For GaP (zinc blende), we are looking for the share of P replaced by Sb that gives a shear modulus of 53.1 GPa within 1.0 GPa. Each run is a PBEsol calculation in VASP 6.6.1. For now, the set of settings we can run is limited to 0, 25, 50, 75 and 100 %.

We started at 25 % and got 45.2 GPa. Too low so far. To see which way the value moves, we ran a second point at 50 % and got 38.8 GPa. Since the last step went the wrong way, the next run is at 0 %, on the other side. It comes out at 53.2 GPa. This is close enough to the target of 53.1 GPa, and we stop after three runs. An interpolation between the runs puts the setting for exactly 53.1 GPa at about 0.3 %.